Tuning the volume per atom of Sn2Se3S (P-3m1) through the biaxial strain in the (0001) plane

We want the biaxial strain in the (0001) plane at which Sn2Se3S (P-3m1) has a volume per atom of 25.009 Å³, give or take 0.020 Å³. To find it we run PBE+D3(BJ) calculations with VASP. We're limited here, because the only settings available for a run are -1, -0.5, 0, +0.5 and +1 %.

We start at 0 %, which gives 24.783 Å³.
What we have so far is too low. Physics helps here: stretching a crystal usually gives it more volume. Following that, the next setting is +0.5 %, and it gives 24.894 Å³.
The linear estimate from the last two runs is about +1.02 %. We take +1 %, as close as we can get, which gives 24.996 Å³.
That is close enough, and with three runs made the search is finished.